At which biaxial strain in the (110) plane does the volume per atom of ZnCu (CsCl type) come to 12.902 Å³, within 0.030 Å³? To answer this, PBE calculations are run in VASP at several settings. Runs are available only at the following settings: -3.6, -2.4, -1.2 and 0 %.

The starting point is 0 %, and the result there is 13.075 Å³. A result that is too high can be corrected with a known relation, namely that stretching a crystal usually gives it more volume. Following it, the search continues at −2.4 %, which gives 12.674 Å³. From the last two runs, a linear estimate puts the target at about −1.0 %. The run is made at −1.2 %, the nearest available setting, and gives 12.887 Å³. With this result inside the tolerance, the workflow stops, having used three runs in total.